For 13 crystals of two elements, the question is which one reaches a phonon-limited resistivity at 300 K of 12.48 μΩ cm within 0.50 μΩ cm. One candidate after another is calculated with PBEsol, using ABINIT 10.8.3.

Earlier calculations give the Fermi velocity of each candidate, as listed below.

\begin{tabular}{lrr}
\hline
candidate & structure & mean Fermi velocity (×10⁵ m/s) \\
\hline
LuB2 & P6/mmm & 6.934 \\
TaC & rock salt & 9.639 \\
SrSi2 & CdI2 type & 6.209 \\
SrCd & CsCl type & 5.681 \\
AuSn & NiAs type & 11.410 \\
YIn3 & Cu3Au type & 7.269 \\
ZrC & rock salt & 5.632 \\
TiC & rock salt & 5.603 \\
ScAg & CsCl type & 4.471 \\
LaMg3 & Fm-3m & 5.385 \\
TaNb3 & Fm-3m & 5.339 \\
ScB2 & P6/mmm & 6.067 \\
SnP & I4mm & 13.601 \\
\hline
\end{tabular}

Among crystals of two elements, a higher Fermi velocity has mostly gone with a lower phonon-limited resistivity at 300 K in earlier results. The choice of candidate follows this. The first candidate is ScB2, with a calculated phonon-limited resistivity at 300 K of 8.08 μΩ cm. This is too low, so a crystal with a lower Fermi velocity comes next: ScAg, whose Fermi velocity is 4.471 ×10⁵ m/s. It gives 21.40 μΩ cm. From a straight line through the two latest points, a Fermi velocity of about 5.540 ×10⁵ m/s is expected to meet the target. Next comes TiC, whose Fermi velocity of 5.603 ×10⁵ m/s is the closest available, with a result of 12.95 μΩ cm. The result matches the target of 12.48 μΩ cm within the tolerance, so this is the crystal that was looked for.